It is to be found which of 10 crystals that contain arsenic reaches a density of 5.6 g/cm³ to within 0.1 g/cm³. For this, PET-OMat-S calculations in UPET 0.3.1 are run on one candidate at a time.

Known values of the mean atomic mass are available for every candidate, as listed here.

```json
[
  {"candidate": "Cu6SbAsSe8 (Amm2)", "mean atomic mass (u)": 75.61},
  {"candidate": "K4Li2AsP (Amm2)", "mean atomic mass (u)": 34.52},
  {"candidate": "Nb4SbAsN2 (Pc)", "mean atomic mass (u)": 74.54},
  {"candidate": "GaIn2SbAs2 (I-4m2)", "mean atomic mass (u)": 95.16},
  {"candidate": "Al4SbAs3 (Amm2)", "mean atomic mass (u)": 56.81},
  {"candidate": "Al4As2PN (R3m)", "mean atomic mass (u)": 37.84},
  {"candidate": "Al3In3Sb2AsP3 (Pmm2)", "mean atomic mass (u)": 69.73},
  {"candidate": "SrMnFeAsO6 (R3)", "mean atomic mass (u)": 36.93},
  {"candidate": "GaB2SbAs2 (I-4m2)", "mean atomic mass (u)": 60.49},
  {"candidate": "Li2As2C (I4/mmm)", "mean atomic mass (u)": 35.15}
]
```

Earlier results for crystals that contain arsenic show that those with a higher mean atomic mass mostly have a higher density. This trend is used to guide the choice of candidates.

A first calculation was made for Al4SbAs3, giving 3.7 g/cm³.

The value is too low. The search moves to a higher mean atomic mass. For Cu6SbAsSe8, with 75.61 u, the result is 5.5 g/cm³.

This is the crystal that was looked for, and no further candidates are examined. In total, two runs were required.